The aim of this part is to find the biaxial strain in the (0001) plane at which the density of W2Mo2Se7S (P3m1) reaches 7.71 g/cm³, to within 0.01 g/cm³, using r2SCAN+rVV10 calculations in VASP. Only the settings 0, +0.5, +1 and +1.5 % were available for the runs.

I started with a run at 0 %, which gives 7.77 g/cm³. It is known that stretching a crystal usually lowers its density. As the current value was too high, this pointed towards +1 %, and that run returned 7.65 g/cm³.

A linear estimate from the last two runs puts the target near +0.50 %, so I chose the nearest available setting, +0.5 %, where the result is 7.71 g/cm³. Since this result lies within the tolerance, the search was complete after three runs.